# Selecting from films that contain nitrogen by electron affinity

This entry identifies which of 11 films that contain nitrogen has an electron affinity of 2.14 eV, within 0.10 eV. It calculates the electron affinity for one candidate at a time with HSEsol in VASP 6.6.1. The geometries rest on a prior relaxation with r2SCAN, a different method from the one used for the values. The following table gives the band gap of each candidate from earlier calculations.

```
candidate         crystal structure    film  band gap (eV)
Hf2N2O(100)                    C2/m  17.7 Å          2.991
Sn3N4(0001)                  P6_3/m   8.6 Å          0.952
YSc2InN4(100)                I4/mmm   7.0 Å          1.934
ZnSiN2(11-20)                  P3m1   6.1 Å          2.560
Sc5GaN6(010)                   C2/m   4.7 Å          0.379
Al3AsPN(11-20)                 P3m1   5.5 Å          1.373
BN(10-10)                  wurtzite  11.0 Å          5.214
ScAl2InN4(11-20)               P3m1   5.0 Å          1.985
ScIn2N3(100)                 Cmc2_1  16.0 Å          2.162
YWN3(001)                      C2/c  11.6 Å          2.571
InN(10-10)                 wurtzite  12.4 Å          0.853
```

In earlier results for films that contain nitrogen, the electron affinity is mostly smaller when the band gap is larger. The candidates are chosen with this in mind.

The first candidate is ScAl2InN4(11-20). Its electron affinity is 3.28 eV.

The result exceeds the target. The search moves to a larger band gap and takes Hf2N2O(100) (2.991 eV), which gives 2.61 eV.

The value is too high, so BN(10-10), with a larger band gap of 5.214 eV, comes next and gives 2.08 eV.

This crystal is the one the search looks for, so the search stops here.